Among 12 films that contain zinc, we seek one whose electron affinity equals 4.06 eV within 0.06 eV, evaluating the candidates one after another with PBEsol in GPAW.

The band gap of each candidate is known from earlier calculations and is listed in the following table.

| candidate | crystal structure | film | band gap (eV) |
|---|---|---|---|
| ZnSiN2(100) | Pna2_1 | 7.9 Å | 2.099 |
| ZnHgSe2(11-20) | P3m1 | 4.1 Å | 2.009 |
| HgZnTe2(11-20) | R3m | 8.9 Å | 1.129 |
| ZnCd3Se4(010) | Cm | 4.2 Å | 2.255 |
| Zn2Cd2TeSe3(010) | Cm | 10.5 Å | 1.409 |
| ZnCdO2(11-20) | R3m | 10.1 Å | 0.671 |
| ZnHgTeSe(11-20) | R3m | 6.4 Å | 1.209 |
| ZnGeAs2(11-20) | R3m | 4.0 Å | 0.991 |
| ZnF2(110) | rutile | 10.0 Å | 2.982 |
| Zn2CdHgS4(010) | Cm | 7.9 Å | 1.802 |
| MgZnHF3(110) | Cmcm | 4.5 Å | 5.923 |
| Zn3HgS4(010) | Cm | 5.8 Å | 2.153 |

Earlier results for films that contain zinc show that those with a larger band gap mostly have a smaller electron affinity, and this guided the choice of candidates.

1. The first candidate is ZnCd3Se4(010), whose electron affinity comes out as 3.68 eV.
2. To raise the result, we choose a crystal with a smaller band gap, Zn2Cd2TeSe3(010) at 1.409 eV, which gives 4.08 eV.

This is the crystal that was sought, and the search ends here.